**Adjusting strain along [0001] under uniaxial stress to reach a target volume per atom in Hg2TeS (P3m1)**

Goal: find the strain along [0001] under uniaxial stress at which the volume per atom of Hg2TeS (P3m1) equals 30.03 Å³ to within 0.02 Å³. Method: PBEsol calculations in GPAW. For this question, the set of allowed settings is fixed: -2, -1, 0, +1 and +2 %.

We start at +2 %. The result is 30.14 Å³. At this point the result is too high. It is known that stretching a crystal usually gives it more volume. Applying this, the next setting is 0 %, and the run gives 29.93 Å³.

The linear estimate from the last two runs is about +1.0 %. At +1 %, the nearest available setting, the result is 30.03 Å³. The result meets the target of 30.03 Å³ within the tolerance. The search stops here.